Calculations with r2SCAN in VASP are used to search 10 crystals of space group R3 that contain carbon for a formation energy of -0.417 eV/atom, within 0.040 eV/atom. One candidate is calculated at a time.

The candidates and their mean nearest-neighbour distance, as obtained in earlier calculations, are listed in the table below.

| candidate | mean nearest-neighbour distance (Å) |
|---|---|
| Ru4Si3C | 2.1989 |
| Nb2V3WC3 | 2.0741 |
| Ge7C5 | 1.8595 |
| Si7C | 2.0914 |
| ZrSi5Ge2C4 | 2.0043 |
| Si5Ge2SnC4 | 2.0123 |
| NbV3W2C3 | 2.0598 |
| Ru4SiC3 | 2.0118 |
| Zr6CN3 | 2.2744 |
| Si5Ge2PbC4 | 2.0228 |

Among crystals of space group R3 that contain carbon, a larger mean nearest-neighbour distance has in earlier results mostly gone with a lower formation energy. The choice of candidates is guided accordingly. For ZrSi5Ge2C4, the first candidate, the calculated formation energy is -0.013 eV/atom. With the result too high, a candidate with a larger mean nearest-neighbour distance is selected, namely Nb2V3WC3 at 2.0741 Å. It yields -0.501 eV/atom. From a straight line through the previous two results, the target should lie at a mean nearest-neighbour distance of about 2.0621 Å. The nearest remaining crystal, NbV3W2C3 at 2.0598 Å, gives -0.440 eV/atom. The search concludes with NbV3W2C3, whose value of -0.440 eV/atom is within tolerance of the target of -0.417 eV/atom.